# Search for the biaxial strain in its plane at which NbCrTe4 (single layer) reaches a target work function

For NbCrTe4 (single layer), the biaxial strain in its plane is varied until the work function is 4.77 eV within 0.01 eV. All runs use PBE in VASP. The settings open to calculation are 0, +1, +2 and +4 %, and no others.

Starting at 0 % gives 4.66 eV. Run one, at the limit of the range, gave too low a value, which leaves the settings on one side. Of these, +1 % is next and yields 4.71 eV. A straight line through the last two runs reaches the target at about +2.2 %. The nearest available setting, +2 %, gives 4.77 eV. This is within the tolerance. The search is complete after three runs.